Which biaxial strain in the (0001) plane yields a volume per atom of 10.380 Å³ (within 0.030 Å³) for Nb4VN5 (P-6m2)? We answer with PBEsol calculations in VASP 6.6.1. Only -2, -1, 0, +1 and +2 % are available as settings for the runs.

The search begins at 0 %, which gives 10.225 Å³. The current result is too low. We use the fact that stretching a crystal usually gives it more volume and choose +2 % as the next setting. This run gives 10.566 Å³. A straight line through the last two runs reaches the target at about +0.9 %. The nearest available setting, +1 %, gives 10.394 Å³. That is close enough to the target 10.380 Å³, and the search ends. It takes three runs in total.